Goal: among 13 crystals of space group Pm, one with a band gap of 4.506 eV, within 0.200 eV. The band gap is calculated per candidate with HSE06 in the unnamed code. Structure relaxation was done separately, with r2SCAN, before these runs.

Each candidate's mean atomic mass is already available. The table lists it.

\begin{tabular}{lr}
\hline
candidate & mean atomic mass (u) \\
\hline
TaNbAs2O10 & 41.69 \\
Li2YSbTeSe3 & 73.63 \\
GaIn3Sb2AsP & 95.45 \\
HfMoO5 & 50.63 \\
Si3GeSn2N8 & 36.17 \\
TaNbBi2O10 & 60.84 \\
ZrTi3O8 & 30.23 \\
TaNbV2O10 & 38.27 \\
Si5SnN8 & 26.51 \\
TaNbSb2O10 & 48.38 \\
Si5SnAs8 & 61.32 \\
TaNbP2O10 & 35.41 \\
PdPt3Si4 & 100.50 \\
\hline
\end{tabular}

Within crystals of space group Pm, earlier results show that the band gap is mostly smaller when the mean atomic mass is higher. Candidates are chosen with this in mind.

1. Starting with TaNbV2O10, we get 3.182 eV.
2. Since the value is below the target, the next choice is Si5SnN8, whose mean atomic mass is lower at 26.51 u. The result is 4.519 eV.

The result matches the target of 4.506 eV, so this is the crystal sought. The search ends after two runs.